Searching crystals that contain lutetium for a chosen formation energy

Calculations with PBEsol in VASP 6.6.1 are used to find which of 11 crystals that contain lutetium has a formation energy of -3.23 eV/atom. Candidates are taken one by one, and a deviation of up to 0.10 eV/atom is accepted. Earlier calculations give the volume per atom for each candidate, as listed below.

\begin{tabular}{lr}
\hline
candidate & volume per atom (Å³) \\
\hline
LuZrNO2 (Pmma) & 13.6 \\
LuScO3 (P-3m1) & 11.5 \\
Na3Lu2YS6 (C2/m) & 21.5 \\
LuYO3 (P2/m) & 12.9 \\
Lu2AlSi2 (Immm) & 18.6 \\
LuScInN3 (Imm2) & 12.3 \\
LuScB2S6 (R-3) & 19.6 \\
LuYSc2O6 (Imm2) & 12.3 \\
Lu2ScAlO6 (I4/m) & 10.9 \\
Lu2CoRu5B4 (Cmmm) & 12.3 \\
LuGe3H3O6 (R3m) & 13.9 \\
\hline
\end{tabular}

Earlier results for crystals that contain lutetium show that those with a larger volume per atom mostly have a higher formation energy. This guides the choice of the next candidate.

The first calculation, for Lu2AlSi2, gives -0.74 eV/atom. Too high. The search moves to a smaller volume per atom and takes LuScO3 (11.5 Å³). Its result is -3.64 eV/atom. Since the value is too low, LuYO3 is chosen next for its larger volume per atom, 12.9 Å³. It gives -3.61 eV/atom. The result is below the target. A crystal with a larger volume per atom is next, LuGe3H3O6 at 13.9 Å³, and it gives -1.44 eV/atom. By a linear estimate from the last two results, the target lies near a volume per atom of 13.1 Å³. The closest candidate left is LuZrNO2 (13.6 Å³). It gives -2.42 eV/atom. Given the rule of the search and the results of five runs, the wanted volume per atom should be between 12.9 Å³ and 13.6 Å³. No candidate that has not yet been tried has a value in that span, so the search ends without a match. The best result was -3.61 eV/atom, for LuYO3.